Search among films with (100) faces for a given electron affinity

Which of 12 films with (100) faces has an electron affinity of 3.664 eV within 0.100 eV? Electron affinity is calculated one candidate at a time with HSE06@PBE in GPAW. Geometries come from a relaxation with r2SCAN.

Below are the band gaps of all candidates, as calculated earlier.

| candidate | crystal structure | film | band gap (eV) |
|---|---|---|---|
| Zn4TeSe2S(100) | I-42m | 11.4 Å | 1.4 |
| AlInP2(100) | P-4m2 | 6.0 Å | 1.1 |
| Al2InSb3(100) | Imm2 | 8.9 Å | 1.4 |
| Li2GeO3(100) | Cmc2_1 | 9.7 Å | 5.6 |
| BSbO4(100) | I-4 | 12.0 Å | 4.2 |
| Ga5P4N(100) | Imm2 | 3.7 Å | 2.9 |
| MgZn2Te3(100) | Imm2 | 10.9 Å | 2.7 |
| SrHBr(100) | P4/nmm | 10.5 Å | 4.7 |
| CaLaAlO4(100) | I4mm | 9.3 Å | 4.2 |
| Si2Ge3Sn(100) | I-4m2 | 4.1 Å, H-capped | 2.1 |
| AlGa2P3(100) | C2 | 5.8 Å | 1.2 |
| Si2Ge(100) | Imm2 | 7.8 Å, H-capped | 1.9 |

Earlier results for films with (100) faces show that a larger band gap mostly goes with a smaller electron affinity. This guides the choice of candidates.

Candidate 1 is Ga5P4N(100), with an electron affinity of 3.424 eV. Below the target, so a smaller band gap is tried next. MgZn2Te3(100), at 2.7 eV, gives 3.140 eV. For MgZn2Te3(100) the value went the wrong way, so band gap is not the only factor. Continuing. Since the target is undershot, the next candidate is Si2Ge(100), whose band gap is smaller at 1.9 eV, and it returns 3.105 eV. Against the rule of thumb, the result for Si2Ge(100) moved away from the target. Band gap alone does not decide it. Search continues. Since the result falls short, the next pick has a smaller band gap: AlGa2P3(100) at 1.2 eV, yielding 4.732 eV. The result is too high, which points to a larger band gap. The next candidate is therefore Zn4TeSe2S(100), with a band gap of 1.4 eV, and it gives 3.702 eV. This crystal is the one looked for, and the search ends here.